**Cd2HgS3 (I-4m2): setting the volume per atom by biaxial strain in the (001) plane**

We want to know at what biaxial strain in the (001) plane the volume per atom of Cd2HgS3 (I-4m2) comes to 25.57 Å³, give or take 0.02 Å³. To find out, we run r2SCAN in VASP 6.6.1. You can pick from -2, -1, 0, +1 and +2 %, and no other settings are possible for the runs.

At 0 %, our first calculation gives 25.69 Å³. A value that is too high has to be corrected, and because stretching a crystal usually gives it more volume, the correction means going to -1 %. That run gives 25.56 Å³. This value is close enough to the target, and we stop after two runs. Between the runs, an interpolation puts exactly 25.57 Å³ at roughly -0.92 %.